We wish to determine the biaxial strain in the (001) plane that brings the minimum direct gap of Si3Ge5 (Cm) to 0.575 eV, to within 0.005 eV. The calculations are made in GPAW with MS2. The geometry of each crystal was fixed in advance by a relaxation with r2SCAN. It should be kept in mind that runs are possible at 0, +0.5, +1 and +1.5 % and at no other settings.

At 0 %, the calculated value is 0.586 eV.

Since the first run sat at the edge of the available settings and its value was too high, the remaining settings all lie on one side. Of these, +0.5 % is tried next and gives 0.574 eV.

With this result the target is met within the tolerance. In total the search required two runs.

Interpolating between the calculated points, we expect exactly 0.575 eV at about +0.458 %.